Calculations with G0W0@PBEsol in VASP are used to search 14 crystals of two elements. The target is a minimum direct gap of 5.46 eV, with a tolerance of 0.30 eV. One candidate is calculated at a time. The crystal structures had been relaxed beforehand with r2SCAN. Below, the candidates appear with their known mean atomic mass.

```
candidate         mean atomic mass (u)
MgF2 (rutile)                     20.8
PbSe (rock salt)                 143.1
SiGe (Ama2)                       50.4
MgO (rock salt)                   20.2
HfO2 (rutile)                     70.2
CsF (rock salt)                   76.0
MgSe (NiAs type)                  51.6
Mg3Sb2 (P-3m1)                    63.3
AlSb (wurtzite)                   74.4
TiO2 (I4_1/amd)                   26.6
LiC (Immm)                         9.5
HgTe (P3_221)                    164.1
K3Sb (Fm-3m)                      59.8
HgTe (P3_121)                    164.1
```

We draw on earlier results for crystals of two elements. In these, a higher mean atomic mass usually comes with a smaller minimum direct gap. The search is guided accordingly. First, K3Sb is calculated. Its minimum direct gap is 1.39 eV. The value is too low. A lower mean atomic mass is called for, so LiC comes next (9.5 u). The result is 5.61 eV. The search is complete after two runs. This is the crystal sought.